Screening of crystals that contain magnesium for a wanted formation energy

Which of 9 crystals that contain magnesium has a formation energy of -1.10 eV/atom, within 0.08 eV/atom, is determined with MACE-MPA-0 in MACE, the formation energy being calculated for one candidate at a time.

The mean nearest-neighbour distance of each candidate is known from earlier calculations and is listed below.

```
candidate,structure,mean nearest-neighbour distance (Å)
MgCuO2,I4_1/amd,2.038
Mg3Te2Se,I-4m2,2.715
MgAl2Ga,I-4m2,2.930
Mg3TeSe2,Cmc2_1,2.636
Mg2ScAl3O8,R-3m,1.959
MgSnS2,Pmmm,2.685
Mg7ZnSe8,Cmmm,2.732
Mg3ZnSn2O8,Pm,2.040
MgCdSi2As2P2,P-4,2.390
```

For crystals that contain magnesium, a larger mean nearest-neighbour distance has mostly been found together with a higher formation energy. The next candidate is chosen on this basis.

1. As the first candidate, Mg3Te2Se is calculated, and its formation energy comes out as -1.01 eV/atom.
2. As the value is too high, MgSnS2 is calculated next, its mean nearest-neighbour distance being smaller at 2.685 Å. The result is -0.85 eV/atom.
3. Contrary to the rule of thumb, MgSnS2 gives a value further from the target, which shows that the mean nearest-neighbour distance is not the only factor. The search goes on. As the value is too high, Mg3TeSe2 is calculated next, its mean nearest-neighbour distance being smaller at 2.636 Å. The result is -1.14 eV/atom.

This crystal matches the target of -1.10 eV/atom, and the search is stopped.